At what biaxial strain in the (0001) plane does the in-plane stress of Hf3Al3C5 (P6_3/mmc) reach 4.9 GPa, within 0.5 GPa? This is determined by calculations with PBEsol in the unnamed plane-wave code. Calculations are possible at -1, -0.5, +0.5 and +1 % and at no other settings.

At +0.5 %, the first calculation yields 2.5 GPa. It is known that more stretching needs more tensile stress. With the current value too low, this points to +1 % as the next setting, which gives 5.0 GPa. The target is 4.9 GPa, and this result falls within the tolerance. The search ends after two runs.